Minimum direct gap of B5As2P3 (R3m) as a function of biaxial strain in the (0001) plane

The aim is to find the biaxial strain in the (0001) plane at which the minimum direct gap of B5As2P3 (R3m) reaches 2.93 eV, within 0.01 eV. This is determined by calculations with SCAN in VASP. Calculations can be carried out only at the following settings: 0, +1, +2 and +3 %.

Starting at 0 %, the calculation gives 2.96 eV.

At the limit of the range the value obtained was higher than required. The search therefore moves inward to +1 %, for which the calculation gives 2.95 eV.

A straight line through the last two runs reaches the target at about +3.0 %. The nearest available setting, +3 %, gives 2.71 eV.

With the target bracketed by the runs at +1 % and +3 %, the next run is placed at +2 %, giving 2.93 eV.

This result lies within the tolerance, and the search ended.